Our question concerns Ga2In2AsN3 (P3m1): for which strain along [0001] under uniaxial stress is its volume per atom equal to 16.08 Å³, within a tolerance of 0.01 Å³? We answer it by calculation, using VASP 6.6.1 with r2SCAN. It should be kept in mind that runs are possible at -1.6, -0.8, 0, +0.8 and +1.6 % and at no other settings.

A first calculation is made at 0 %. The result is 16.12 Å³. Our result is too high, and we use what is known to decide the next step. As stretching a crystal usually gives it more volume, the appropriate setting is −1.6 %. With it we obtain 16.01 Å³.

Assuming a straight line through the two most recent points, we expect the target at about −0.58 %. The run at −0.8 %, the nearest available setting, gives 16.06 Å³. No available setting gives a result within the tolerance. The neighbouring settings −0.8 % and 0 % give results on either side of the target of 16.08 Å³, yet both miss it. Of these, −0.8 % comes closest, with 16.06 Å³. Interpolating linearly between them, we would expect the target at about −0.53 %.